At which biaxial strain in the (100) plane does the in-plane stress of In2TeS (Fmmm) reach −0.4 GPa, within 0.1 GPa? We answer this with PBE calculations in VASP 6.6.1. Only the settings -2, -1, +1 and +2 % are available for runs.

At +1 %, the first calculation yields 0.4 GPa. It is known that more stretching needs more tensile stress. The value so far is too high, so the next run uses −1 %, with a result of −0.4 GPa. This falls within the tolerance. The search is complete after two runs.